# The shear strain between [010] and [001] required for a prescribed effective hole mass in Cs2S3 (Cmc2_1)

I ask at which shear strain between [010] and [001] the effective hole mass of Cs2S3 (Cmc2_1) reaches 3.739 mₑ, within 0.004 mₑ, and answer this with r2SCAN calculations in GPAW 26.7.0. For this question I was limited to 0, +1.8, +3.6 and +5.4 %.

I start at +5.4 % and obtain 3.728 mₑ.

I began at an extreme of the setting range and obtained a value below the target. That left settings on one side only, and I continued with +1.8 %, which yielded 3.751 mₑ.

Drawing a straight line through the two most recent results, I place the target at about +3.7 %. The calculation at +3.6 %, the closest setting available, yields 3.741 mₑ.

This is close enough to 3.739 mₑ to meet the tolerance, and I stopped there.